At which thickness of a film with (110) faces does the electron affinity of AlN (rock salt) come to 2.680 eV, within 0.003 eV? Calculations with PBE0@PBE, performed in GPAW 26.7.0, are used to answer this. Structural relaxation was carried out in advance with PBEsol, not with the method used for the values reported here. Only the following settings can be evaluated: 5.7, 11.5, 17.2 and 22.9 Å.

A first calculation at 5.7 Å yields 3.170 eV. The opening run was placed at the end of the range and returned a value above the target. This leaves candidate settings on one side only. The run at 11.5 Å follows and yields 2.754 eV. As the last step was in the right direction but too small, the setting is advanced to 17.2 Å. The result is 2.687 eV. The direction was correct but the step too short. Continuing to 22.9 Å gives 2.679 eV. The result is close enough to the target, and the search stops after four runs.